Among 16 crystals that contain sulfur, the aim is to find a crystal with a density of 3.507 g/cm³, within 0.100 g/cm³. The calculations use r2SCAN in VASP 6.6.1 and treat one candidate at a time.

The following table lists the candidates and their mean atomic masses, which are already known.

| candidate | mean atomic mass (u) |
|---|---|
| ZrHfSi2S2 (Imma) | 65.0 |
| Sn2Se3S (R-3m) | 84.4 |
| CsLuSeS (P2/m) | 104.7 |
| Na2GeS3 (Cmc2_1) | 35.8 |
| Mg2SeS (P4/mmm) | 39.9 |
| CdSn3S4 (R-3m) | 74.6 |
| Ti2CS (P6_3/mmc) | 35.0 |
| Hg3Te2S (P3m1) | 148.2 |
| NaCu4SeS3 (P3m1) | 50.3 |
| NaAlAgBS4 (I-4) | 37.1 |
| La2Se2S (P-6m2) | 93.6 |
| Ga2Ag2SeS3 (P1) | 66.3 |
| Cd2PbS3 (P-3m1) | 88.0 |
| CdZnS2 (Pmmn) | 60.5 |
| BaPbSO6 (F-43m) | 52.5 |
| ZnS (zinc blende) | 48.7 |

Since earlier results for crystals that contain sulfur show a higher mean atomic mass mostly going with a higher density, the mean atomic mass is used to guide the choice.

Starting with Hg3Te2S, the calculation gives 7.606 g/cm³.

The result lies above the target. The next candidate therefore has a lower mean atomic mass: BaPbSO6, at 52.5 u, which gives 5.659 g/cm³.

This is too high, so a crystal with a lower mean atomic mass is next: Na2GeS3, whose mean atomic mass is 35.8 u. It gives 2.395 g/cm³.

The last two results, joined by a straight line, point to a mean atomic mass of about 41.5 u. Running Mg2SeS (39.9 u), the nearest remaining, gives 3.494 g/cm³.

Mg2SeS meets the target with 3.494 g/cm³, after four runs.